I am searching for the biaxial strain in the (0001) plane that brings the density of Ta2NbMoP4 (P3m1) to 9.12 g/cm³, within 0.02 g/cm³. Each run is a PET-OMAD-S calculation in UPET 0.3.1. My runs have to be done at one of 0, +1.5, +3 and +4.5 %.

Run 1 at 0 %: 9.27 g/cm³. So far the result is too high. I know that stretching a crystal usually lowers its density, so the next setting to try was +3 %. It gave 8.96 g/cm³.

The linear estimate from the last two runs is about +1.5 %. I used +1.5 %, the closest setting, and got 9.12 g/cm³. That matches 9.12 g/cm³ within tolerance. Done.